You wanted to know what strain along [100] under uniaxial stress brings the mean nearest-neighbour distance of Zr2Hf3TiN6 (Cm) to 2.229 Å, give or take 0.001 Å. I ran PBE calculations in VASP 6.6.1 to find out. We can run at -1, -0.5, 0, +0.5 and +1 %, but not at anything in between or beyond those.

A first calculation at 0 % came out at 2.223 Å. So far the value had come out too low. As stretching a crystal usually moves its atoms apart, the sensible next step was +1 %, and that run gave 2.229 Å. That falls within the tolerance, so no further runs were needed.